The task was to find the biaxial strain in the (001) plane that brought the volume per atom of CdGeH2O4 (Pm) to 8.869 Å³, within 0.010 Å³. Each run was a PBEsol calculation done in GPAW. We restricted ourselves to -1, -0.5, 0, +0.5 and +1 %, because no calculations could be carried out at any other setting.

As a starting point we chose 0 %. The result was 8.917 Å³. We were too high at this stage. Since stretching a crystal usually gives it more volume, we moved to −0.5 %, on the side that should correct this. That run gave 8.866 Å³. This was within the tolerance, so the search stopped here. If we interpolated between our runs, exactly 8.869 Å³ would come at about −0.471 %.